Exercise: at which thickness of a film with (110) faces does the density of states near the Fermi level of InN (rock salt) reach 0.13 states/eV per atom, within 0.01 states/eV per atom? We answer this with calculations using r2SCAN in the unnamed plane-wave code. The allowed settings are 6.6, 11.5, 16.5 and 21.4 Å. We cannot run a calculation at any other setting.

First, a run at 16.5 Å. This gives 0.08 states/eV per atom. This is too low. One run does not show which way to go. So a second run is made at 6.6 Å. It gives 0.16 states/eV per atom. The results at 6.6 Å and 16.5 Å lie on either side of the target. We try 11.5 Å, which lies between them. The result is 0.13 states/eV per atom. The target of 0.13 states/eV per atom is reached within the tolerance. The search ends after three runs.

We now collect the runs in one table. They appear in the order in which they were made.

```
thickness (Å)	DOS within 0.2 eV of the Fermi level (states/eV per atom)
16.5	0.08
6.6	0.16
11.5	0.13
```